### Finding a crystal with a given minimum direct gap among crystals that contain yttrium

The question here is which of 9 crystals that contain yttrium has a minimum direct gap of 4.838 eV, within 0.100 eV. The minimum direct gap is calculated with PBEsol in SIESTA 5.4.2, one candidate at a time.

The formation energy of each candidate is known from earlier calculations and is listed below.

```
candidate	structure	formation energy (eV/atom)
YSc2Al2N5	R3m	-1.85
Y2Si2O7	C2/m	-3.33
Y2GaInN4	P-42m	-1.00
Na2YS2F	Cmmm	-2.07
KYO2	R-3m	-2.97
LuYMgO4	I4mm	-3.20
YGa3N4	P-43m	-0.86
YAgSe2	P2_12_12_1	-1.23
YNbO4	P2/c	-3.33
```

Among crystals that contain yttrium, a higher formation energy has mostly gone with a smaller minimum direct gap in earlier results. We use this to pick the next candidate. First we calculate KYO2, which gives 4.193 eV. Too low. Moving to a lower formation energy, the search takes Y2Si2O7, at -3.33 eV/atom, which returns 4.832 eV. That matches the target of 4.838 eV, so this crystal is the one sought.